A target in-plane stress for GaSb (zinc blende): search over the biaxial strain in the (001) plane

The biaxial strain in the (001) plane is sought at which the in-plane stress of GaSb (zinc blende) reaches -1.2 GPa, within 0.2 GPa. This is answered by calculations with PBEsol in VASP 6.6.1. Available settings: -2, -1, +1 and +2 %. No other settings can be run.

A first run at -1 % gives -0.9 GPa. -2 % is chosen next. The reason is that the current value is too high and more stretching needs more tensile stress. The run at -2 % gives -1.8 GPa. Between -2 % and -1 %, no further settings are available. The target of -1.2 GPa falls between their results, but neither is within the tolerance. The closer value, -0.9 GPa, is given by -1 %. By a straight line between the two results, the target would be reached at about -1.3 %.